## Matching a set effective hole mass within crystals of three elements

To find which of 12 crystals of three elements reaches an effective hole mass of 1.02 mₑ within 0.04 mₑ, the effective hole mass is calculated for one candidate after another with optB88-vdW in VASP. Geometries were taken from a prior relaxation with PBEsol. The table lists the band gap of every candidate, taken from earlier calculations.

| candidate | structure | band gap (eV) |
|---|---|---|
| BaSO3 | Pnma | 4.7 |
| Al5As3P2 | R3m | 1.4 |
| ScH2F | P4/mmm | 2.2 |
| Hf2GeO6 | P-3m1 | 2.2 |
| Al5In3Sb8 | Cm | 0.7 |
| ZrHf2O6 | P-3m1 | 3.6 |
| SiGe3O8 | C2/m | 2.2 |
| SrCa3O4 | C2/m | 3.5 |
| LaH2F | P4/mmm | 2.1 |
| VCu3S4 | P-43m | 1.1 |
| Hf2SnO6 | P-3m1 | 2.7 |
| TaCu3S4 | P-43m | 1.9 |

Trend from earlier results, limited to crystals of three elements: larger band gap, mostly larger effective hole mass. Candidates are picked accordingly.

1. The search starts with VCu3S4, which gives 0.72 mₑ.
2. To bring the value up, Al5As3P2 is taken next, with a larger band gap of 1.4 eV. It gives 0.32 mₑ.
3. The result for Al5As3P2 moved away from the target, against the rule of thumb. Band gap alone does not decide the outcome. The search continues. Since the value is below the target, a candidate with a larger band gap follows: ScH2F, at 2.2 eV. Result: 0.67 mₑ.
4. Linear estimate: band gap about 3.0 eV. Nearest remaining candidate: Hf2SnO6, at 2.7 eV. Result: 0.99 mₑ.

It matches the target of 1.02 mₑ. Search complete after four runs.